### Search among crystals that contain phosphorus for a given minimum direct gap

Which of the 9 crystals that contain phosphorus has a minimum direct gap of 1.342 eV, within 0.050 eV, is found by calculating candidates in turn with SCAN in GPAW 26.7.0. The geometries come from an earlier relaxation with PBEsol.

Known in advance for every candidate: the mean atomic mass.

```
candidate,structure,mean atomic mass (u)
AlInP2,P-4m2,51
Al3As2P,P3m1,44
AlPO4,I-4,20
Al5Ga2InAs6P2,Pm,56
Ga3As2P,P3m1,65
Al2GaAsP2,P3m1,43
Al2InAs2P,P3m1,58
Ga3InP4,I-42m,56
Ga3AsP2,Imm2,58
```

For crystals that contain phosphorus, earlier results indicate that the minimum direct gap is mostly smaller where the mean atomic mass is higher. The choice of candidates follows this trend.

Al3As2P is calculated first and gives 2.559 eV. The last result is too high, so the next candidate has a higher mean atomic mass: Al5Ga2InAs6P2, with 56 u. It gives 1.553 eV. Since the value exceeds the target, we move to a higher mean atomic mass and take Al2InAs2P, whose mean atomic mass is 58 u. The result is 1.372 eV. The result is within the tolerance, so this is the crystal that was looked for.